In this exercise, the share of Se replaced by S is varied until the maximum zone-centre vibration frequency of PbSe2 (I4/mcm) equals 370 cm⁻¹ within 7 cm⁻¹. The values are calculated with PBEsol using the unnamed code. Runs may be carried out at 0, 25, 50, 75 and 100 %, and at no other settings.

Starting at 100 %, we obtain 487 cm⁻¹. The first run was made at the extreme setting, and the value obtained is too high. Only settings on one side remain, so 50 % is taken next. It gives 374 cm⁻¹. This value is close enough to 370 cm⁻¹, and the search is complete after two runs.